At which share of Mo replaced by W does the shear modulus of Mo (bcc) reach 107.4 GPa, within 1.0 GPa? Calculations with PET-OMAD-S in UPET 0.3.1 answer this. Runs can only be done at 0, 25, 50, 75 and 100 %. Nothing in between is available.

A first run at 75 % gives a value of 112.8 GPa. The value is above the target. To find the direction, a second run is made at 25 %, giving 99.3 GPa.

Joining the last two results by a straight line gives about 55 % for the target. At 50 %, the nearest setting, the result is 107.7 GPa. The target of 107.4 GPa is met within the tolerance, and the search finishes after three runs.